**GaIn3AsN3 (Amm2): shear strain between [001] and [100] required for a given mean nearest-neighbour distance**

The question was at which shear strain between [001] and [100] the mean nearest-neighbour distance of GaIn3AsN3 (Amm2) would be 2.1453 Å, with a tolerance of 0.0005 Å. It was answered by runs with SevenNet-l3i5 in SevenNet. At no setting other than 0, +1.5, +3 and +4.5 % was a run possible.

The search began at +4.5 %, where the calculation gave 2.1419 Å. The value from the first run was too low, and that run had already used a setting at the limit of the range. This left settings on one side only. The run with +3 % gave 2.1453 Å. The result lay within the tolerance around the target of 2.1453 Å, so no further run was made.